For Ti2NbVO8 (Pmmm), the mean nearest-neighbour distance depends on strain along [010] under uniaxial stress. Which value gives 1.966 Å, within 0.001 Å? PET-OMat-S calculations in UPET 0.3.1 decide. Each run must use one of the listed settings. These are -3, -2, -1 and 0 %.

First try: 0 %. This gives 1.987 Å. We know that stretching a crystal usually moves its atoms apart. The current value is too high. This points to -1 % as the next setting. The result is 1.981 Å. A straight line through the last two runs reaches the target near -3.5 %. The closest available setting is -3 %. It gives 1.966 Å. Close enough. The target of 1.966 Å is reached, and the search ends after three runs.